# BN (wurtzite): determination of the biaxial strain in the (0001) plane required for a specified minimum direct gap

We require the biaxial strain in the (0001) plane that brings the minimum direct gap of BN (wurtzite) to 8.271 eV (tolerance 0.020 eV). Runs were made with VASP 6.6.1 at the PBEsol level. For this study, calculations are possible at -0.75, 0, +0.75 and +1.5 % and at no other setting.

We began at 0 %, which gives 8.199 eV. That is too low. To establish the direction, a second run at +1.5 % was made, giving 7.969 eV. The last two runs, joined by a straight line, point to about -0.47 %. The run at -0.75 %, the nearest available, gives 8.274 eV. The value falls within tolerance, which concludes the search after three runs.